Finding the biaxial strain in the (001) plane at which TiO2 (rutile) reaches a target density

At which biaxial strain in the (001) plane does the density of TiO2 (rutile) reach 4.01 g/cm³, within 0.01 g/cm³? I answer this with PBE calculations in Quantum ESPRESSO 7.5. Available settings: 0, +0.75, +1.5 and +2.25 %. Calculations at other settings are not possible.

Run one, at 0 %: 4.14 g/cm³. Result so far: too high. It is known that stretching a crystal usually lowers its density, which points to +1.5 %. That run gives 4.06 g/cm³. A linear estimate from the two latest runs gives about +2.44 %. The closest setting I can use is +2.25 %. It gives 4.01 g/cm³. The value is close enough to 4.01 g/cm³, so I end the search after three runs.